The target is a volume per atom of 16.32 Å³, within 0.70 Å³. There are 11 crystals of three elements to choose from. Each is calculated in turn with PBE+D3(BJ)+U in VASP. For each candidate, the known mean atomic mass is shown in the table.

| candidate | structure | mean atomic mass (u) |
|---|---|---|
| Hg4Se3S | P-43m | 134 |
| Mg4Se3S | P-43m | 46 |
| ZnSn3O4 | P4mm | 61 |
| HgZnTe2 | R3m | 130 |
| AlCuO2 | P6_3/mmc | 31 |
| MgZnSe2 | P3m1 | 62 |
| ZnSiN2 | Pna2_1 | 30 |
| CdSnO2 | P4mm | 66 |
| ZnCdSe2 | P3m1 | 84 |
| ZnSnO2 | P4mm | 54 |
| ZnHgS2 | R3m | 83 |

We choose candidates using a trend in earlier results for crystals of three elements. In these, the volume per atom is mostly larger when the mean atomic mass is higher.

The first candidate is ZnHgS2. Its volume per atom comes out at 22.24 Å³. Too high. A crystal with a lower mean atomic mass is next. ZnSnO2 has 54 u and gives 16.58 Å³. This crystal is the one we looked for. The search ends here.